Search for a wanted Young's modulus among crystals of space group I4mm

The goal is a Young's modulus of 177.42 GPa, within 20.00 GPa, and the candidates are 14 crystals of space group I4mm. Calculations with PBEsol in the unnamed code are done for one candidate at a time.

Earlier calculations give the volume per atom of each candidate, as listed below.

\begin{tabular}{lr}
\hline
candidate & volume per atom (Å³) \\
\hline
Fe2SiGe3 & 13.596 \\
TiTaVC3 & 9.941 \\
Zr4Ti4CuAg3 & 18.092 \\
SrMg2ZnIn & 25.345 \\
ZrTi3Ge2 & 16.711 \\
BaAl3Cu & 21.288 \\
Cs4Ca4SbAs2P & 36.795 \\
TaNbMoC3 & 10.716 \\
YScInN3 & 12.765 \\
Ta2V2Si4As3P & 14.668 \\
Zr4Ti4Cu3Ag & 17.252 \\
HfTi2N2O & 10.212 \\
SrPdGe3 & 20.222 \\
Th4Se3SO4 & 18.295 \\
\hline
\end{tabular}

Among crystals of space group I4mm, a larger volume per atom has mostly gone together with a lower Young's modulus in earlier results, and the search uses this to choose the next candidate.

The search begins with BaAl3Cu. Its Young's modulus is 91.71 GPa. This is too low, so the next candidate has a smaller volume per atom: Zr4Ti4Cu3Ag, whose volume per atom is 17.252 Å³. It gives 110.41 GPa. That is too low. A candidate with a smaller volume per atom is needed, so Ta2V2Si4As3P (14.668 Å³) comes next and gives 272.15 GPa. A straight line through the last two results puts the target at a volume per atom of about 16.181 Å³. Of the candidates left, ZrTi3Ge2 comes nearest, at 16.711 Å³, and it gives 162.11 GPa. This crystal meets the requirement, and the search ends here.